# In-plane stress of NaCdSb (Pnma) as a function of biaxial strain in the (100) plane

The search determines the biaxial strain in the (100) plane at which the in-plane stress of NaCdSb (Pnma) reaches 0.492 GPa to within 0.100 GPa, using SevenNet-0 calculations in SevenNet 0.13.0. Results are available solely for -2.4, -1.2, +1.2 and +2.4 %.

Run one, at -1.2 %, gives -0.536 GPa.

It is known that more stretching needs more tensile stress. As the value obtained so far is too low, +1.2 % is chosen next and yields 0.519 GPa.

The target of 0.492 GPa is thus met within the tolerance.